## WTe2 (P6_3/mmc): number of layers needed for a given band gap

Goal: find the number of layers at which the band gap of WTe2 (P6_3/mmc) reaches 0.958 eV, within 0.006 eV. Calculated with rVV10 in VASP. The available settings are 1, 2, 3 and 4 layers. Nothing in between can be run.

Run 1, at 4 layers, gives 0.884 eV. The first run used the setting at one end of the range. Its value was too low. Only settings on one side are left, so 3 layers is next. It gives 0.926 eV. Right direction, not far enough. Next: 2 layers. It gives 0.955 eV. Close enough to 0.958 eV. Search done after three runs.